### Screening crystals that contain nitrogen for a target density

We searched among 8 crystals that contain nitrogen for one with a density of 8.14 g/cm³, within 0.20 g/cm³, calculating the density with PET-OMat-S in UPET for one candidate at a time. As a guide to the search, the table below lists the mean atomic mass of each candidate, which is already known.

| candidate | structure | mean atomic mass (u) |
|---|---|---|
| NbWCN | I-4m2 | 76 |
| Nb8C5N | Cmmm | 58 |
| ScAl3In2N6 | P31m | 37 |
| Ge3Sn3N8 | P-6 | 49 |
| TiTa2CrN4 | P3m1 | 65 |
| AlBN2 | P4/mmm | 16 |
| Ti3NbN4 | P4/mmm | 37 |
| Sc3GaN4 | Cmmm | 33 |

Since earlier results for crystals that contain nitrogen show that a higher density is mostly found where the mean atomic mass is higher, the search was directed accordingly. For the first candidate, Sc3GaN4, we obtain a density of 4.84 g/cm³. As the value lies below the target, the search continued with Nb8C5N, which has a higher mean atomic mass of 58 u and gives 7.63 g/cm³. A straight line through the last two results puts the target at a mean atomic mass of about 63 u. Of those left, TiTa2CrN4 comes nearest (65 u), and it gives 8.70 g/cm³. The search does not yield a crystal with the desired properties. On the basis of the results already in hand and the rule that directed the choice of candidates, such a crystal would have a mean atomic mass from 58 u to 65 u, but none of the untried candidates lies in this range. The nearest approach to it came from Nb8C5N, with 7.63 g/cm³.